## Locating, among crystals of space group R3m, a crystal of given density

The question here is which of 14 crystals of space group R3m has a density of 7.6 g/cm³, to within 0.2 g/cm³. I calculated the density of the candidates one after another with PET-OMAD-S+D3(BJ), using UPET 0.3.1. For all candidates the mean atomic mass is available beforehand. I list it in the following table.

| candidate | mean atomic mass (u) |
|---|---|
| MgGeN2 | 31 |
| Y2Sc2AlN5 | 36 |
| BiSbTeSe2 | 123 |
| SiC | 20 |
| As2Te2S | 87 |
| InGaZnO4 | 45 |
| HfSiC2 | 58 |
| Mg5SeS4 | 33 |
| TiSiC2 | 25 |
| Cd5TeS4 | 82 |
| AlIn4Sb3As2 | 100 |
| ZrSiC2 | 36 |
| Zn2In2S5 | 58 |
| Ga4InSb5 | 100 |

Among crystals of space group R3m, a higher mean atomic mass has in earlier calculations mostly gone together with a higher density, and I relied on this to choose the next candidate.

I began with AlIn4Sb3As2 and found a density of 5.6 g/cm³. Since the result is below the target, the next candidate was BiSbTeSe2, with a higher mean atomic mass of 123 u. This gave 7.5 g/cm³. The crystal thus meets the criterion, and the search was complete after two runs.